Among 12 crystals of space group P-43m, we look for one with a transverse speed of sound of 3.0 km/s, within 0.2 km/s, calculating each candidate separately with r2SCAN in the unnamed code. Below, the mean nearest-neighbour distance of each candidate is given as found in earlier calculations.

| candidate | mean nearest-neighbour distance (Å) |
|---|---|
| Sn5C3 | 2.331 |
| CdHg3Te4 | 2.843 |
| In4P3N | 2.356 |
| GeC7 | 1.649 |
| SnC7 | 1.714 |
| Ge7Sn | 2.496 |
| Li3VS4 | 2.265 |
| Mg3ZnSe4 | 2.513 |
| Ge7C | 2.232 |
| Si3Sn5 | 2.648 |
| Sc3AlN4 | 2.001 |
| GeSn4C3 | 2.283 |

Within crystals of space group P-43m, those with a larger mean nearest-neighbour distance have mostly shown a lower transverse speed of sound in earlier results, and this guides the search.

Calculating Ge7C first gives a transverse speed of sound of 3.3 km/s. Too high. A larger mean nearest-neighbour distance should help, so GeSn4C3 (2.283 Å) comes next and yields 3.1 km/s. With this result, the search has found its crystal after two runs.